### Search among films that contain scandium for a wanted ionisation energy

Question: which of 10 films that contain scandium has an ionisation energy of 4.487 eV, within 0.100 eV? The ionisation energy is calculated for one candidate at a time with LDA in SIESTA. The structures used here were first relaxed with PBE. Band gap of each candidate, from earlier calculations:

<table>
<tr><th>candidate</th><th>crystal structure</th><th>film</th><th>band gap (eV)</th></tr>
<tr><td>ScB2N3(110)</td><td>C2/m</td><td>7.6 Å</td><td>2.064</td></tr>
<tr><td>Y2ScInN4(100)</td><td>I4/mmm</td><td>4.8 Å</td><td>0.454</td></tr>
<tr><td>YScN2(110)</td><td>P4/mmm</td><td>4.7 Å</td><td>0.283</td></tr>
<tr><td>ScAsO4(110)</td><td>I4_1/amd</td><td>4.8 Å</td><td>2.982</td></tr>
<tr><td>Sc2InN3(110)</td><td>I4/mmm</td><td>4.6 Å</td><td>0.841</td></tr>
<tr><td>ScGaN2(11-20)</td><td>P3m1</td><td>8.4 Å</td><td>1.848</td></tr>
<tr><td>Y2Sc3AlN6(010)</td><td>C2/m</td><td>14.6 Å</td><td>0.373</td></tr>
<tr><td>ScAlN2(11-20)</td><td>P3m1</td><td>8.3 Å</td><td>2.226</td></tr>
<tr><td>Sc3AlN4(11-20)</td><td>R-3m</td><td>7.8 Å</td><td>0.150</td></tr>
<tr><td>ScAlO3(001)</td><td>Pnma</td><td>9.9 Å</td><td>3.471</td></tr>
</table>

The choice of candidate relies on earlier results for films that contain scandium, in which a larger band gap mostly came with a higher ionisation energy. For Y2Sc3AlN6(010), calculated first, the result is 2.724 eV. Since the value is below the target, ScGaN2(11-20) follows, with its larger band gap of 1.848 eV. It gives 4.439 eV. This crystal is the one sought. Search complete.